### Screening crystals that contain phosphorus for a given band gap

Candidates: 12 crystals that contain phosphorus. Wanted: a band gap of 1.26 eV, allowing 0.06 eV. Each is calculated in turn with G0W0@PBE in VASP 6.6.1. Before these runs the structures were relaxed with a different method, PBEsol.

Known mean atomic mass for all candidates:

| candidate | structure | mean atomic mass (u) |
|---|---|---|
| Al3P2N | I-4m2 | 26.15 |
| Na2SbPN4 | I-4 | 31.84 |
| Ga2InAsP2 | Imm2 | 65.19 |
| Al2Ga3InP6 | P-4m2 | 46.98 |
| Al2GaInP4 | R3m | 45.30 |
| AlGa2In3P6 | P31m | 58.06 |
| CsInP2S6 | Imm2 | 50.20 |
| Ga4InAs2P3 | P1 | 63.65 |
| Al4As3P | P-43m | 45.46 |
| AlGaIn2P4 | P3m1 | 56.28 |
| Al4Sb2AsP | P-42m | 57.17 |
| Ga2In2AsP3 | Pm | 67.12 |

Within crystals that contain phosphorus, earlier results suggest that a higher mean atomic mass mostly means a smaller band gap. Candidates picked with that in mind.

1. Began with Ga4InAs2P3 and got 1.77 eV.
2. Since the last result is too high, tried Ga2In2AsP3 (a higher mean atomic mass, 67.12 u) and got 1.26 eV.

This crystal meets the target of 1.26 eV. Search ended after two runs.